For SiGe2 (I-4m2) we seek the biaxial strain in the (001) plane that brings its maximum zone-centre phonon frequency without LO shift to 387.73 cm⁻¹, allowing a tolerance of 1.00 cm⁻¹. The calculations are run with LDA in VASP 6.6.1. The settings at which a run can be made are -1, 0, +1 and +2 %, and none besides.

The opening run is made at -1 %, and it returns 409.43 cm⁻¹.

The opening run, at an extreme setting, gave too high a value. That leaves settings on a single side. Next is +1 %, with a result of 397.04 cm⁻¹.

A straight line through the last two runs reaches the target at about +2.5 %. The nearest available setting is +2 %, which gives 388.01 cm⁻¹.

This lies within the tolerance, so we are finished after three runs.